Finding the pressure that gives Ga2Tl2Se3S (P3m1) a chosen mean nearest-neighbour distance

The aim is to find the pressure at which Ga2Tl2Se3S (P3m1) has a mean nearest-neighbour distance of 2.5610 Å, within 0.0009 Å. Each run is a PBE+D3(BJ) calculation in GPAW. Runs can only be done at 0, 0.5, 1 and 1.5 GPa.

At 0 GPa, the first value is 2.5727 Å. The current result is too high, and pressure usually brings the atoms closer together. The search therefore continues with 0.5 GPa, which gives 2.5666 Å. A linear estimate from the last two runs points to about 0.96 GPa. The closest setting on offer is 1 GPa. It gives 2.5607 Å. This result is close enough to the target, so no further run is needed.

The table below lists every run described above, in the order in which it was made.

\begin{tabular}{lr}
\hline
pressure (GPa) & mean nearest-neighbour distance (Å) \\
\hline
0 & 2.5727 \\
0.5 & 2.5666 \\
1 & 2.5607 \\
\hline
\end{tabular}